### Biaxial strain in the (001) plane as a control parameter for the mean nearest-neighbour distance of CuAuSn8 (C222)

This section determines which biaxial strain in the (001) plane brings the mean nearest-neighbour distance of CuAuSn8 (C222) to 2.823 Å within 0.001 Å, using SevenNet-l3i5 in SevenNet. Calculations are available only at -1, -0.5, 0, +0.5 and +1 %.

The initial run is made at +0.5 % and gives 2.831 Å. So far the value is too high. It is known that stretching a crystal usually moves its atoms apart. The next run accordingly used 0 % and obtained 2.828 Å. A straight line through the last two runs reaches the target at about -0.83 %. The nearest available setting is -1 %, which gives 2.823 Å. This meets the target 2.823 Å within the tolerance, and no further run is needed.